**How the lattice parameter a of InO (I4/mmm) responds to share of In replaced by Pb**

We seek the share of In replaced by Pb for which the lattice parameter a of InO (I4/mmm) equals 3.9816 Å within 0.0004 Å. The calculations are done with SevenNet-0 using SevenNet. Only the settings 0, 5.56, 10 and 25 % were available for the runs.

The first run, at 0 %, gives 3.9800 Å. Since the first setting lies at one end of the range, a result that is too low leaves only one side open. The search moves to 5.56 %. This run gives 3.9816 Å. The tolerance is met, and the search stops after two runs.